### Adjustment of share of Se replaced by S to set the mean nearest-neighbour distance of SnPbSe3 (single layer)

Question: at which share of Se replaced by S does the mean nearest-neighbour distance of SnPbSe3 (single layer) reach 2.794 Å, within 0.007 Å? The answer is obtained from rev-vdW-DF2 calculations in VASP. Calculations are available only at 0, 16.7, 66.7, 83.3 and 100 %.

Starting at 66.7 %, the value obtained is 2.679 Å. Too low, and with a single point the direction is undetermined. A second run at 100 % yields 2.643 Å.

The value moved away from the target. A run at 0 %, on the opposite side, gives 2.792 Å. The deviation from the target 2.794 Å is within the tolerance, so the search stops here.